This search concerns 11 crystals with the half-Heusler structure, of which one with a minimum optical phonon frequency within 3.0 cm⁻¹ of 122.7 cm⁻¹ is to be found. Each candidate is evaluated separately in VASP with r2SCAN.

The mean atomic mass is known for all candidates, as shown in the table.

<table>
<tr><th>candidate</th><th>mean atomic mass (u)</th></tr>
<tr><td>ZrPtGe</td><td>120</td></tr>
<tr><td>CaAuBi</td><td>149</td></tr>
<tr><td>MgAgSb</td><td>85</td></tr>
<tr><td>NbCoSi</td><td>60</td></tr>
<tr><td>HfPdSi</td><td>104</td></tr>
<tr><td>MgAuSn</td><td>113</td></tr>
<tr><td>TiPtGe</td><td>105</td></tr>
<tr><td>KNaSe</td><td>47</td></tr>
<tr><td>PdMoSi</td><td>77</td></tr>
<tr><td>MnAuSb</td><td>125</td></tr>
<tr><td>GdNiSb</td><td>113</td></tr>
</table>

For crystals with the half-Heusler structure, earlier results indicate that the minimum optical phonon frequency is mostly lower where the mean atomic mass is higher. The candidates are chosen on this basis. A first calculation for MgAuSn gave a minimum optical phonon frequency of 132.9 cm⁻¹. Since the value was above the target, ZrPtGe was tried next, with a higher mean atomic mass of 120 u. The result was 173.9 cm⁻¹. Against the expected trend, ZrPtGe moved the value further from the target. Factors other than the mean atomic mass therefore play a part, and the search goes on. As the last result is too high, CaAuBi, with a higher mean atomic mass (149 u), was calculated next and gave 83.9 cm⁻¹. A straight line through the last two results put the target at a mean atomic mass of about 136 u. Of the remaining candidates, MnAuSb came nearest (125 u) and gave 122.4 cm⁻¹. The target of 122.7 cm⁻¹ is thereby met within the tolerance, and this crystal is identified as the one sought.